Locating the biaxial strain in the (0001) plane at which GaIn6Sb7 (R3m) attains a prescribed density

The question here is at which biaxial strain in the (0001) plane the density of GaIn6Sb7 (R3m) reaches 5.493 g/cm³, within 0.010 g/cm³, and calculations with PBE in the unnamed code are used to answer it. The search is confined to the settings -1.6, -0.8, 0, +0.8 and +1.6 %, since these are the only ones at which a run can be made.

The first run, at 0 %, gives 5.367 g/cm³. It is known that stretching a crystal usually lowers its density. With the current value too low, this fixes the side on which the search must continue, and the run with -1.6 % returned 5.495 g/cm³.

This meets the target 5.493 g/cm³ within the tolerance, which concludes the search after two runs. If one interpolates between the runs, the value of exactly 5.493 g/cm³ corresponds to about -1.575 %.